## Locating a crystal with a set work function among films that contain aluminium

This report covers a search among 8 films that contain aluminium for a work function of 4.18 eV within 0.02 eV. Each candidate is calculated separately with PBE in VASP. Starting point: mean nearest-neighbour distance per candidate, from earlier calculations.

```
candidate	crystal structure	film	mean nearest-neighbour distance (Å)
Al3CoNiPt(110)	P4mm	8.1 Å	2.48
AlInSbAs(11-20)	R3m	5.9 Å	2.69
Al3Cu2(10-11)	R-3m	7.3 Å	2.52
Al4Cu(001)	–	12 Å, Al at the surface	2.64
Al4Ni3Sn2(001)	–	12 Å, Sn at the surface	2.60
Al3In2(0001)	–	12 Å, In at the surface	2.84
Al3Ni2(0001)	P-3m1	4.9 Å	2.44
AlInBi2(11-20)	R-3m	6.4 Å	2.93
```

Guiding rule, from earlier results for films that contain aluminium: the mean nearest-neighbour distance and the work function mostly move in opposite directions, so a larger mean nearest-neighbour distance points to a smaller work function. Run 1: Al4Ni3Sn2(001), 4.54 eV. Too high. Moving to a larger mean nearest-neighbour distance, Al3In2(0001) (2.84 Å) is calculated and yields 3.66 eV. Linear estimate from the last two points: mean nearest-neighbour distance about 2.70 Å. The closest remaining candidate is AlInSbAs(11-20), at 2.69 Å, which yields 4.19 eV. The search ends here with this crystal. Total: three runs.